We want the share of Sr replaced by Ca at which Sr6GeSnO2 (P4/mmm) has a density of 4.636 g/cm³, give or take 0.060 g/cm³. I used PBEsol in the unnamed plane-wave code to find it. Any run would have to use one of 0, 16.7, 66.7, 83.3 and 100 %.

At 66.7 %, the first result is 4.094 g/cm³. The result falls short of the target. One run can't tell me which way to move, so I tried 16.7 % as well. It came out at 4.669 g/cm³. This hits the target: 16.7 % gives 4.669 g/cm³.